At what pressure does the lattice parameter c of ScInN2 (P3m1) reach 4.52 Å, within 0.01 Å? We answer this with calculations using MACE-MPA-0 in MACE. Only the following settings are available for runs: 0, 3, 6, 9 and 12 GPa.

The run at 0 GPa comes first and gives 5.56 Å. At this stage the value is too high. Physics helps with the next step: pressure usually shortens the lattice parameters. We therefore choose 3 GPa, which gives 5.49 Å.

The last step went the right way but not far enough, so we go further, to 9 GPa. This gives 4.55 Å. The change was in the right direction but too small. Going further, to 12 GPa, we find 4.52 Å. That is within the tolerance, and the search is complete.